# Search over thickness of a film with (11-20) faces for a chosen electron affinity of GaAgBrN (R3m)

For GaAgBrN (R3m), the thickness of a film with (11-20) faces giving an electron affinity of 5.471 eV, to within 0.030 eV, was sought through a series of calculations with PBEsol in the unnamed plane-wave code. The runs were restricted to the following settings: 5, 6.7, 8.3 and 10 Å.

Starting at 6.7 Å, the calculation returned 4.874 eV.

The result fell short of the target, but one run alone did not indicate the direction. A second run at 8.3 Å gave 5.460 eV.

The result lay within the tolerance around the target of 5.471 eV, so no further run was made.